Our candidates are 10 crystals of two elements. The goal is a linear thermal expansion coefficient at 300 K of 9.4 ×10⁻⁶/K, within 0.5 ×10⁻⁶/K. Each calculation uses PBEsol in VASP 6.6.1 and covers one crystal.

From earlier calculations, each candidate has a known shear modulus. The table collects them.

\begin{tabular}{lrr}
\hline
candidate & structure & shear modulus (GPa) \\
\hline
SrIr2 & cubic Laves & 58.8 \\
NbP & WC type & 120.6 \\
BN & zinc blende & 388.5 \\
CuSe2 & Pa-3 & 31.0 \\
AlPt & P2\_13 & 82.0 \\
TaV3 & Fm-3m & 39.7 \\
Al3Ag & P4/mmm & 41.2 \\
Si7Sn & P-43m & 52.0 \\
Si7C & P-4m2 & 65.9 \\
VMo3 & Fm-3m & 111.7 \\
\hline
\end{tabular}

Earlier results give us a rule of thumb for crystals of two elements. When the shear modulus is higher, the linear thermal expansion coefficient at 300 K is mostly smaller. This guides which candidate we try.

First candidate: CuSe2. Its linear thermal expansion coefficient at 300 K is 14.4 ×10⁻⁶/K.

We are above the target. So we look for a higher shear modulus. VMo3, at 111.7 GPa, gives 5.1 ×10⁻⁶/K.

Using a straight line through the last two results, we aim for a shear modulus near 74.4 GPa. The best match left is AlPt, at 82.0 GPa. It gives 9.2 ×10⁻⁶/K.

The search is over after three runs: this crystal is the one we were looking for.